The task was to find the share of Bi replaced by As at which the volume per atom of AlGaBi2 (P-4m2) reached 30.74 Å³, within 0.50 Å³. This was determined with PBEsol calculations in SIESTA 5.4.2. Runs were possible only at 0, 25, 50, 75 and 100 %.

A first calculation at 50 % returned 27.34 Å³. This was too low. With only one run, the direction was not yet known, so a second run was made at 75 %. It gave 25.17 Å³. A linear estimate from the last two results put the target at about 11 %. The run was made at 0 %, the closest setting, and gave 32.37 Å³. A straight line through the last two runs reached the target at about 17 %. The nearest available setting was 25 %, which gave 29.79 Å³. No setting met the tolerance. The target of 30.74 Å³ lay between the results for the neighbouring settings 0 % and 25 %, but neither result was close enough. The closest was 25 %, with 29.79 Å³. Linear interpolation between the two put the target at about 16 %.